The goal is an in-plane stress of -0.760 GPa for SiO2 (C222_1), within 0.100 GPa. We look for the biaxial strain in the (001) plane that gives it. The runs use r2SCAN in the unnamed plane-wave code. The catch is that runs exist for -2, -1, +1 and +2 % and for nothing in between.

Start with +2 %. The value comes out at 1.151 GPa.

Right now we are too high. From physics, more stretching needs more tensile stress. So the next run should use -1 %. That run gives -0.795 GPa.

This is close enough to -0.760 GPa. We are done, after two runs.

If we interpolate between the runs, we get about -0.95 % for exactly -0.760 GPa.